A mean nearest-neighbour distance of 2.051 Å, within 0.020 Å, is to be found among 15 crystals that contain nickel. Calculations with PET-MAD-S 1.6 in UPET are carried out for one candidate at a time. The candidates are listed below together with their mean atomic mass, which is already known.

| candidate | mean atomic mass (u) |
|---|---|
| Ti2NiPd3Ge3 (Amm2) | 76.84 |
| Al4NiPt3 (R3) | 93.98 |
| NiRu (R-3m) | 79.88 |
| CoNi3Si8 (Pmmm) | 38.31 |
| Ni3S4 (C2/m) | 43.47 |
| ZrGaNi (P-62m) | 73.21 |
| ZrNi4As2 (P4_2/mnm) | 67.98 |
| TaAl2Ni (I-4m2) | 73.40 |
| Sc2InNi2 (P4/mbm) | 64.42 |
| Ni3Sn4 (C2/m) | 92.99 |
| AlNi (R-3m) | 42.84 |
| LaYNi2O6 (P4/mmm) | 44.12 |
| NiO (rock salt) | 37.35 |
| CoNiSi4 (P4/mmm) | 38.33 |
| Zr2NiPtSi4 (Cmc2_1) | 68.57 |

The selection makes use of the observation, from earlier results for crystals that contain nickel, that a higher mean atomic mass is mostly accompanied by a larger mean nearest-neighbour distance.

For the first candidate, Ti2NiPd3Ge3, the calculation gives 2.530 Å.

Since the value exceeds the target, a candidate with a lower mean atomic mass is chosen, namely NiO (37.35 u). The calculation yields 2.056 Å.

The result lies within the tolerance of the target, so this is the crystal that was looked for, and the search is concluded after two runs.